### Finding the biaxial strain in the (100) plane at which LiAuS (Fddd) reaches a target density

The aim of this numerical experiment is to find the biaxial strain in the (100) plane at which the density of LiAuS (Fddd) reaches 6.60 g/cm³, within 0.01 g/cm³, using PBE calculations in VASP. Within the present set of calculations, the setting can take only the values 0, +1, +2 and +3 %, and values in between are not accessible.

The first run, at 0 %, gives 6.73 g/cm³. As the current result is too high and stretching a crystal usually lowers its density, the search continues on the side this indicates, with +2 %. That run gives 6.60 g/cm³. The result therefore agrees with the target of 6.60 g/cm³ within the tolerance, and no further runs are needed.